# A crystal with the wanted maximum zone-centre phonon frequency without LO shift among crystals that contain zirconium

Which of these 15 crystals that contain zirconium has a maximum zone-centre phonon frequency without LO shift of 586 cm⁻¹, within 20 cm⁻¹? I calculated the maximum zone-centre phonon frequency without LO shift one candidate at a time with PBE in VASP. Here is the volume per atom for each candidate, taken from earlier calculations.

```
candidate                  volume per atom (Å³)
Zr3Hf (Cu3Au type)                       23.002
ZrHf4C5 (I4/mmm)                         12.648
ZrHfO4 (Cmmm)                            12.888
ZrSO (half-Heusler)                      16.088
ZrHfO4 (P2_1/m)                          11.385
Zr3HfS8 (P-42m)                          20.653
CaZrO3 (cubic perovskite)                14.172
Zr2HfTiS8 (I-42m)                        20.513
Zr4CoAu (I422)                           19.819
ZrWGe2 (P-6m2)                           18.809
BaSrZr2O6 (Imm2)                         14.712
BaCaZr2O6 (Imm2)                         14.287
ZrB2 (P6/mmm)                            10.289
Zr2HfTiSe8 (P-42m)                       23.605
NaZr2BiO6 (P4mm)                         14.723
```

The choice leans on earlier results for crystals that contain zirconium, where a larger volume per atom has mostly meant a lower maximum zone-centre phonon frequency without LO shift.

Starting with Zr2HfTiS8, the calculated maximum zone-centre phonon frequency without LO shift is 387 cm⁻¹. That's too low, so next is a crystal with a smaller volume per atom: ZrSO, at 16.088 Å³. It gives 359 cm⁻¹. With ZrSO, the result moved off target despite its volume per atom. The search goes on. To raise the result, we choose a smaller volume per atom. The candidate ZrHfO4 (P2_1/m) (11.385 Å³) gives 668 cm⁻¹. The last two results, joined by a straight line, point to a volume per atom of about 12.633 Å³. Among the candidates left, ZrHf4C5 is nearest, with 12.648 Å³, and gives 598 cm⁻¹. This result fits, so this crystal is the answer and the search ends.